## Search among crystals of space group I4/mmm that contain silicon for a specified value of the volume per atom

The task is to identify which of 16 crystals of space group I4/mmm that contain silicon has a volume per atom of 13.632 Å³ within 0.200 Å³. Candidates are calculated one after another with CHGNet 0.3.0, using the chgnet package.

The following table gives the known mean atomic mass of each candidate.

| candidate | mean atomic mass (u) |
|---|---|
| WSi2 | 80.0 |
| VSi2 | 35.7 |
| TaSi2 | 79.0 |
| LaFe2Si2 | 61.4 |
| MoSi2 | 50.7 |
| LaMn2Si2 | 61.0 |
| LaRu2Si2 | 79.4 |
| Ba2SiO4 | 52.4 |
| YIr2Si2 | 105.9 |
| LaPt2Si2 | 117.0 |
| LaIr2Si2 | 115.9 |
| NdRh2Si2 | 81.2 |
| LaNi2Si2 | 62.5 |
| LaCu2Si2 | 64.4 |
| LuIr2Si2 | 123.1 |
| LaPd2Si2 | 81.6 |

Earlier results for crystals of space group I4/mmm that contain silicon show that those with a higher mean atomic mass mostly have a larger volume per atom. This was used to guide the choice of candidates.

For TaSi2, the first candidate, the volume per atom is calculated to be 14.721 Å³.

As the value exceeds the target, a candidate with a lower mean atomic mass is chosen, namely LaCu2Si2 (64.4 u), which yields 17.197 Å³.

Against the expected tendency, LaCu2Si2 gives a value further from the target, so the mean atomic mass cannot be the sole criterion. Further calculations are performed. With the result above the target, MoSi2 is selected next for its lower mean atomic mass of 50.7 u. This yields 13.590 Å³.

As this value lies within the tolerance of the target, the search among the crystals was concluded with this candidate.